### Which value of the thickness of a film with (110) faces gives AlRu (CsCl type) the wanted mean nearest-neighbour distance

We sought the thickness of a film with (110) faces at which the mean nearest-neighbour distance of AlRu (CsCl type) reaches 2.526 Å, within 0.002 Å. The mean nearest-neighbour distance was calculated with PET-MAD-S 1.6 in UPET 0.3.1. Only 4.2, 6.3, 8.4 and 10.5 Å are available as settings for the runs.

Starting at 6.3 Å, we obtain 2.555 Å. Too high. The next run, at 4.2 Å, shows which way to go: it gives 2.526 Å. This is within the tolerance, and the search ends.